Screening crystals of three elements for a given band gap

Which of 14 crystals of three elements has a band gap of 2.4 eV, within 0.2 eV? The band gap is calculated for one candidate at a time with B3LYP in VASP. All structures were taken after a relaxation with r2SCAN. Each candidate's mean atomic mass is already available, as listed here.

```
candidate  structure  mean atomic mass (u)
KAlF4          I-4m2                 23.68
Zn2TeS            Cm                 72.60
Sc2Sn2O7        C2/m                 39.94
RbO3F            R3m                 30.49
SnSiO4            Cc                 35.13
Ba4Ti3O10       Cmce                 50.17
SiGeO4            Cc                 27.45
Ga6Sb5As          Cm                 91.84
LuNbS4        I4_1/a                 66.02
TiSnBr6        Fm-3m                 80.75
AlAgS2         I-42d                 49.74
Ag2SeO4         Fddd                 51.24
InCuSe2        P-4m2                 84.08
V2ZnO6          C2/m                 29.25
```

Among crystals of three elements, a higher mean atomic mass has mostly gone with a smaller band gap in earlier results, and the search uses this.

1. The first candidate is RbO3F, with a band gap of 4.5 eV.
2. To lower the result, we choose Ag2SeO4, whose mean atomic mass of 51.24 u is higher. The calculation gives 2.4 eV.

This crystal is therefore the one sought, and the search ends after two runs.